**Finding the biaxial strain in its plane that gives WMoSe2S2 (single layer) the right mean nearest-neighbour distance**

The question is which biaxial strain in its plane gives WMoSe2S2 (single layer) a mean nearest-neighbour distance of 2.475 Å, within a tolerance of 0.001 Å. Each step is a calculation with PBE, carried out in VASP. Because runs can only be performed at 0, +0.75, +1.5 and +2.25 %, the question comes down to choosing among these settings.

Starting at 0 %, the calculation returns 2.458 Å.

So far the result is too low. Physics offers a guide here: stretching a crystal usually moves its atoms apart. Following that hint, the next run uses +1.5 % and yields 2.469 Å.

A linear estimate from the last two runs points to roughly +2.32 %, so the next run uses the nearest available setting, +2.25 %, and yields 2.474 Å.

With that, the target of 2.475 Å is met within the tolerance, and three runs turned out to be enough.

Gathered in one place, the runs look like this, listed from first to last.

\begin{tabular}{lr}
\hline
strain (\%) & mean nearest-neighbour distance (Å) \\
\hline
0 & 2.458 \\
1.5 & 2.469 \\
2.25 & 2.474 \\
\hline
\end{tabular}